We look for the share of Hf replaced by Al that brings the lattice parameter c of Hf5NbC6 (C2/m) to 5.607 Å, to within 0.020 Å, calculating with PBE in VASP. Only the settings 0, 20, 60, 80 and 100 % were available for the calculations.

The first run, at 80 %, gives 5.477 Å. Since the value is too low and one run leaves the direction open, we add a run at 60 %, giving 5.481 Å.

Still short of the target after a step in the right direction, we move on to 20 % and get 5.603 Å. With this result inside the tolerance, we can stop the search.